Finding the pressure that gives CuAu (P4/mmm) a target lattice parameter a

The task is to find the pressure that gives CuAu (P4/mmm) a lattice parameter a of 2.797 Å, to within 0.002 Å. The runs use PBEsol in VASP 6.6.1. Calculations are available only at the following settings: 0, 3, 6, 9 and 12 GPa.

Starting at 0 GPa, the run gives 2.824 Å. So far the result is too high. It is known that pressure usually shortens the lattice parameters. The search therefore continues with 6 GPa and obtains 2.798 Å. That falls within the tolerance, which ends the search. It took two runs in total.